## Picking one of the crystals of space group Cmcm by its minimum direct gap

The target is a minimum direct gap of 0.789 eV, with a tolerance of 0.100 eV. There are 10 crystals of space group Cmcm to choose from. We calculate them one at a time, with LDA in GPAW 26.7.0. All structures had been relaxed in advance. That relaxation used r2SCAN+rVV10, a different method.

The table below lists the mean atomic mass of every candidate. These values are already known.

| candidate | mean atomic mass (u) |
|---|---|
| AlB2N3 | 15.1 |
| GaIn2N3 | 56.9 |
| InB2N3 | 29.7 |
| PbTe | 167.4 |
| GaB2N3 | 22.2 |
| InCl | 75.1 |
| NaCl | 29.2 |
| PbSe | 143.1 |
| TlCl | 119.9 |
| PbS | 119.6 |

Earlier work on crystals of space group Cmcm gives us a hint. If the mean atomic mass is higher, the minimum direct gap is mostly smaller. We follow this hint when choosing.

First we calculate InCl. The result is 1.095 eV. This result is too high. So we pick a crystal with a higher mean atomic mass. We choose PbS, whose mean atomic mass is 119.6 u. It gives 0.966 eV. The value lies above the target. The next candidate should have a higher mean atomic mass. TlCl has 119.9 u, and it gives 2.058 eV. With TlCl, we got further from the target. The rule of thumb did not work here. Other things besides the mean atomic mass matter. The search goes on. With the value above the target, PbTe is tried next for its higher mean atomic mass of 167.4 u. The result is 0.863 eV. The result for PbTe is 0.863 eV. That lies within the tolerance. The search ends here.